Which strain along [001] under uniaxial stress puts the minimum direct gap of K2TaNbO6 (P4/mmm) where I want it

Using HSE06 in the unnamed plane-wave code, I vary the strain along [001] under uniaxial stress until the minimum direct gap of K2TaNbO6 (P4/mmm) is 3.23 eV to within 0.01 eV. Before these runs, the structures were relaxed with PBE. I can only run the calculations at -2.4, -1.2, 0, +1.2 and +2.4 %.

First setting tried: -1.2 %. Result: 3.27 eV. The value is above the target. To find out which way to move, I ran -2.4 %, which gives 3.31 eV.

The linear estimate from the last two runs is about 0.0 %. I used 0 %, the closest setting, and got 3.23 eV. Good enough: the result is within tolerance, and I made three runs in total.

The table below collects the runs from this entry in the order I ran them.

| strain (%) | minimum direct gap (eV) |
|---|---|
| -1.2 | 3.27 |
| -2.4 | 3.31 |
| 0 | 3.23 |